Among 11 crystals of 5 elements, one with a band gap of 1.264 eV, within 0.200 eV, was sought. The band gap was calculated for one candidate at a time with VASP 6.6.1 at the r2SCAN level. The geometries used were obtained from a preceding relaxation with PBE. The mean atomic mass was available for every candidate in advance and is tabulated below.

| candidate | mean atomic mass (u) |
|---|---|
| Lu2AlGaIn2N6 (Pm) | 63 |
| Al2Ga2InAs2P3 (Cm) | 55 |
| Ta2PtWSi2Ge2 (Pm) | 118 |
| Sn2Pb2TeSeS2 (Pmm2) | 115 |
| SrCaWMoO8 (I-4) | 45 |
| SrCaZrTiO6 (F-43m) | 36 |
| ZrHfTiNbO8 (P2) | 45 |
| HfTiAlCuO6 (R3) | 41 |
| Co2NiPdSi3Ge (Pm) | 55 |
| K8Ag2Au2BiSb3 (Cm) | 94 |
| ZrHfSiGeO8 (I-4) | 42 |

Since, for crystals of 5 elements, a higher mean atomic mass has mostly been accompanied by a smaller band gap in earlier results, candidates are chosen with this in view.

1. A first calculation for Sn2Pb2TeSeS2 gave 0.000 eV.
2. A result below the target was obtained, so K8Ag2Au2BiSb3 was selected, having a lower mean atomic mass of 94 u. The calculation gave 1.315 eV.

The value of 1.315 eV for K8Ag2Au2BiSb3 satisfies the target of 1.264 eV. This concluded the search after two runs.